We look for the strain along [100] under uniaxial stress that brings the volume per atom of Si2GeN4 (P2_1/m) to 11.34 Å³, to within 0.01 Å³, calculating with PET-OMat-S in UPET. The settings available for the runs were -2, -1, 0, +1 and +2 %, and no others.

Starting with 0 %, we get 11.28 Å³.

The value so far is too low. Since stretching a crystal usually gives it more volume, the next setting should lie on the side that corrects this, so we try +2 %, which gives 11.39 Å³.

Drawing a straight line through the last two results, we expect the target at about +1.1 %. The nearest setting we can use is +1 %. It gives 11.34 Å³.

With this result inside the tolerance, we can stop the search.